The aim is a band gap of 2.35 eV (tolerance 0.01 eV) for GaCuO2 (R-3m), to be reached by adjusting the pressure. All runs are carried out with GPAW 26.7.0 at the GLLB-SC level. The crystal structures were relaxed beforehand with PBEsol. Runs are limited to the following settings: 0, 2.5, 5 and 10 GPa.

At 0 GPa, a value of 2.09 eV is obtained.
The first run was made at an extreme of the available settings, and the value obtained was too low. Only the settings on one side therefore remain, and 2.5 GPa is taken next. It gives 2.17 eV.
The last two runs, joined by a straight line, put the target at roughly 8.1 GPa. The run is made at 10 GPa, the nearest available setting, and gives 2.35 eV.
The result agrees with the target, 2.35 eV, to within the tolerance. The search is therefore stopped.

All runs are summarised in the following table, in chronological order.

| pressure (GPa) | band gap (eV) |
|---|---|
| 0 | 2.09 |
| 2.5 | 2.17 |
| 10 | 2.35 |